# Tuning the volume per atom of Hf2TiO6 (Immm) by changing the pressure

The task: find the pressure at which Hf2TiO6 (Immm) has a volume per atom of 10.106 Å³, give or take 0.010 Å³. Calculations with PBEsol, run in the unnamed code, will answer it. For this question, the allowed settings are 0, 2, 4 and 8 GPa. A run at any other setting is not possible.

To begin, a run at 0 GPa yields 10.177 Å³. So far the value is too high. Since pressure lowers the volume per atom, the next setting should lie on the side this points to, so we try 2 GPa. It gives 10.101 Å³. Here the result matches the target of 10.106 Å³ within the tolerance, and the search ends.